Which of 10 crystals that contain strontium has a formation energy of −2.7310 eV/atom, within 0.1000 eV/atom? The formation energy is calculated with PBE in SIESTA, one candidate at a time.

Known mean atomic mass of the candidates:

```
candidate         structure  mean atomic mass (u)
Sr3CaSc2Ru2O12           R3                    39
Sr4Zr3HfO12            P4/m                    50
SrAg2           cubic Laves                   101
SrLuAl4Ge4             P2/m                    66
SrCo2As2             I4/mmm                    71
BaSr2Ta3O9             Cmmm                    67
RbSrLaWO6             F-43m                    59
SrNbO3                 Imma                    46
Sr4Sb2O              I4/mmm                    87
SrSnO3                 Imma                    51
```

Among crystals that contain strontium, those with a higher mean atomic mass have mostly had a higher formation energy in earlier results, and the search uses this.

The first candidate is Sr4Zr3HfO12, with a formation energy of −3.4966 eV/atom.

The result lies below the target, so RbSrLaWO6 is tried next, as its mean atomic mass is higher (59 u). It gives −2.6707 eV/atom.

This is within the tolerance, and the search stops at this crystal after two runs.